Among 13 crystals that contain zirconium, one with an elastic constant C33 of 117.4 GPa, within 20.0 GPa, is sought. Calculations use MACE-MPA-0 in MACE 0.3.16, for one candidate at a time.

Earlier calculations provide the volume per atom for each candidate, as listed in the table.

```
candidate            volume per atom (Å³)
ZrAlCN (R3m)                       11.122
Ba3Zr2TaO9 (P4/mmm)                14.986
Zr2Hf2SnS10 (R-3m)                 20.056
Zr2MoN3 (I4/mmm)                   11.683
Ca3ZrAs2C (P-6m2)                  25.538
SrZrO2 (R3m)                       18.115
Zr2Hf2CN3 (P-3m1)                  12.260
ZrCoMoSi2 (I-4m2)                  15.243
ZrTaB2 (P4/mmm)                    13.404
ZrHfZn (I4mm)                      19.986
ZrHf4PC4 (R3m)                     13.584
ZrTiGe (P-62m)                     17.989
ZrVC2 (P4/mmm)                     11.150
```

The choice follows a trend seen in earlier results for crystals that contain zirconium. Those with a larger volume per atom mostly have a lower elastic constant C33. For Zr2Hf2CN3, the first candidate, the elastic constant C33 is 503.2 GPa. The value exceeds the target. A larger volume per atom is called for. Zr2Hf2SnS10 has 20.056 Å³ and gives 31.1 GPa. From the last two results, a linear estimate gives a volume per atom of about 18.631 Å³. Among the remaining crystals, SrZrO2 is nearest, at 18.115 Å³. The calculation gives 188.7 GPa. By a straight line through the last two results, the target needs a volume per atom of about 18.993 Å³. We pick ZrHfZn, whose volume per atom of 19.986 Å³ is closest. It gives 123.2 GPa. This crystal meets the target of 117.4 GPa. No more candidates need testing.